# Required biaxial strain in the (0001) plane for a given density of In2SeS (P-6m2)

I want to know at what biaxial strain in the (0001) plane the density of In2SeS (P-6m2) comes to 5.137 g/cm³, within 0.010 g/cm³, and I determine this from PBE+D3(BJ) calculations run in CP2K. For this check, calculations are possible at -1.5, -0.75, 0, +0.75 and +1.5 % only, and I cannot add intermediate settings.

The first run, at 0 %, gives 5.042 g/cm³. It is known that stretching a crystal usually lowers its density. The value I have is too low, so I stepped to −0.75 % on the appropriate side and obtained 5.095 g/cm³.

The straight line through the last two results meets the target at about −1.34 %. At −1.5 %, the closest setting, the result is 5.143 g/cm³. This is close enough to the target of 5.137 g/cm³, and the search ends after three runs.